Finding the strain along [0001] under uniaxial stress at which Zn3GaInO6 (R3m) reaches a target band gap

For Zn3GaInO6 (R3m), where does the band gap hit 0.78 eV, to within 0.01 eV, as we vary the strain along [0001] under uniaxial stress? We find out with LDA in CP2K 2026.2. All crystal structures had been relaxed with PBE before these calculations were run. We're limited here, because the only settings available for a run are 0, +1, +2 and +3 %.

Our opening run at 0 % yields 0.81 eV. The first run lay at the limit of the available settings, and its value is too high. Of the settings left, +2 % is taken next. The result is 0.74 eV. Drawing a straight line through the last two points puts the target near +0.9 %, so we go to +1 %, the closest available setting, and get 0.78 eV. This lands close enough to 0.78 eV, so we are done after three runs.